The question for TiPtGe (half-Heusler) is at which pressure its elastic constant C44 reaches 84.9 GPa, within 0.4 GPa. We answer it with PET-OMAD-S calculations in UPET 0.3.1. We cannot choose the setting freely, because runs are possible only at 0, 3, 6 and 12 GPa.

A first calculation at 0 GPa yields 77.6 GPa. Since the first run, made at the end of the range, gave a value that was too low, every setting that could raise it lies on the same side. We take 3 GPa next and find 80.4 GPa.

A straight line through the last two runs reaches the target at about 7.8 GPa. The nearest setting available is 6 GPa, which gives 83.7 GPa. The change was in the right direction, yet too small. Going further, to 12 GPa, gives 85.7 GPa. The settings 6 GPa and 12 GPa are neighbours in the available range, and the target of 84.9 GPa lies between their results, yet neither result falls within the tolerance. The closer of the two is 12 GPa, with 85.7 GPa. A straight line between the two results reaches the target at about 9.6 GPa.